I looked for a crystal among 16 elemental crystals whose density of states near the Fermi level is 0.538 states/eV per atom, allowing 0.050 states/eV per atom either way, using r2SCAN+D3(BJ) in VASP 6.6.1 on one candidate at a time. For reference, here is the mean nearest-neighbour distance of every candidate from earlier calculations.

| candidate | mean nearest-neighbour distance (Å) |
|---|---|
| Si (Pm-3m) | 2.51 |
| In (bcc) | 3.23 |
| Sb (fcc) | 3.35 |
| Sb (R-3m) | 2.92 |
| Se (Pmma) | 2.62 |
| Ca (fcc) | 3.91 |
| Ca (bcc) | 3.81 |
| Br (I4/mmm) | 2.84 |
| Ag (P6_3/mmc) | 2.88 |
| La (hcp) | 3.68 |
| Sn (diamond) | 2.83 |
| Al (hcp) | 2.80 |
| Li (bcc) | 2.97 |
| In (Pm-3m) | 3.02 |
| Bi (bcc) | 3.40 |
| Ag (bcc) | 2.81 |

Among elemental crystals, a larger mean nearest-neighbour distance has mostly gone with a higher density of states near the Fermi level in earlier results, so I let that guide which candidate to try.

1. I start with Ag (bcc), which gives 0.269 states/eV per atom.
2. That is too low, so I take a crystal with a larger mean nearest-neighbour distance: In (Pm-3m), with 3.02 Å. It gives 0.510 states/eV per atom.

So this is the one, found after two runs.